Search for the biaxial strain in the (001) plane at which Ca2H2BrCl (P4mm) reaches a target maximum zone-centre phonon frequency without LO shift

For Ca2H2BrCl (P4mm), the biaxial strain in the (001) plane is varied until the maximum zone-centre phonon frequency without LO shift comes within 3.0 cm⁻¹ of 1052.3 cm⁻¹, with each setting calculated in Quantum ESPRESSO 7.5 at the PBE+D3(BJ) level. No setting other than -3, -2, -1 and 0 % can be used in a run.

At 0 %, a value of 1031.2 cm⁻¹ is obtained in the first run.

With the first run made at a limit of the range and its value too low, settings on only one side are left for consideration. -1 % is selected next. The result is 1044.8 cm⁻¹.

From a linear estimate based on the last two results, the target is expected near -1.6 %. The closest setting that can be used is -2 %, where 1058.8 cm⁻¹ is obtained.

A setting within the tolerance is not found. The results for the adjacent settings -2 % and -1 % lie on either side of the target of 1052.3 cm⁻¹, each outside the tolerance. Of the two, -2 % is closer, at 1058.8 cm⁻¹. The target is estimated to be reached at about -1.5 % by a straight line between them.